## Matching a target lattice parameter a in GaP (zinc blende) by varying the share of P replaced by Sb

The target is a lattice parameter a of 5.511 Å for GaP (zinc blende), to within 0.030 Å. Runs with MACE-MPA-0 in MACE at different values of the share of P replaced by Sb are used to locate it. Only the settings 0, 25, 75 and 100 % were available for the runs.

Starting at 25 %, we obtain 5.678 Å.
The value is above the target. Since one run alone does not indicate the direction, we try 75 %, which gives 6.020 Å.
Based on a linear estimate through the last two runs, the target should lie at about 1 %. At 0 %, the nearest available setting, the result is 5.507 Å.
This is within the tolerance of the target, so the search ends here.